For ZrRuMo4N6 (P3m1) we set out to find the strain along [1-100] under uniaxial stress at which its mean nearest-neighbour distance reaches 2.1562 Å, within 0.0002 Å, by calculation with PBE in Quantum ESPRESSO 7.5. The set of settings we were able to run comprises -2, -1, 0, +1 and +2 % and nothing else.

Our starting point was 0 %, where the calculation gave 2.1551 Å.

The value obtained so far was too low, and since stretching a crystal usually moves its atoms apart, the search moved to +1 %, which gave 2.1561 Å.

This lies within the tolerance, so the search ended here after two runs.